# Thickness of a film with (110) faces and the minimum direct gap of AlN (zinc blende)

This section determines the thickness of a film with (110) faces at which the minimum direct gap of AlN (zinc blende) reaches 2.102 eV, within 0.040 eV. The question is answered by calculations with PBE in Quantum ESPRESSO. The set of permitted settings comprises 4.7, 6.2, 7.8 and 9.3 Å and nothing beyond these.

The search begins at 7.8 Å, where the result is 2.648 eV.

This value is too high, and a single run does not indicate in which direction to proceed. A second run is therefore made at 4.7 Å, giving 2.086 eV.

With this result the target of 2.102 eV is met within the tolerance, and the search is complete.